The task is to find, among 10 point defects in crystals that contain selenium, a crystal whose change in volume per atom is −0.5 % within 0.1 %. We use PBE+D3(BJ) in the unnamed code and calculate one candidate after the other.

The table below lists the distance to the site's neighbours for each candidate, taken from earlier calculations.

```
candidate   crystal structure                                                                defect  mean distance to neighbours (Å)
WSe2                 P6_3/mmc  As-doped, −0.5% biaxial strain in the (0001) plane, cell of 24 atoms                           2.5338
MoSe2                     R3m                   7.14% Cl, −0.75% biaxial strain in the (0001) plane                           2.4783
WMo3SeS7                 P3m1                                             P-doped, cell of 48 atoms                           2.4190
Ga4TeSe2S                P3m1                                            Sb-doped, cell of 32 atoms                           2.6035
Ga3InSe3S                P3m1                                                              16.7% Cd                           2.6119
TaSeS                    P3m1                                             P-doped, cell of 36 atoms                           2.4684
Al8Se5S3                   Pm                                            Cd-doped, cell of 32 atoms                           2.6115
Ga2In2Se3S               P3m1                                            As-doped, cell of 32 atoms                           2.4665
ScVSe2S2                 P3m1                                            Br-doped, cell of 24 atoms                           2.5790
HfSeS                      Cm                                                              5.56% Sb                           2.8673
```

Among point defects in crystals that contain selenium, earlier results show the change in volume per atom mostly rising with the distance to the site's neighbours: a larger distance to the site's neighbours usually means a larger change in volume per atom. This guides the search.

For HfSeS with 5.56% Sb, our first candidate, the calculation gives −0.3 %.

We need a lower result, which points to a smaller distance to the site's neighbours. Ga3InSe3S with 16.7% Cd, with 2.6119 Å, gives 0.7 %.

The result for Ga3InSe3S with 16.7% Cd moved away from the target, against the rule of thumb. So the distance to the site's neighbours is not all that counts. We continue the search. Since we are above the target, we move to a smaller distance to the site's neighbours and try As-doped Ga2In2Se3S, with a distance to the site's neighbours of 2.4665 Å. This gives −0.4 %.

This lies within the tolerance of the target, so we have found our crystal.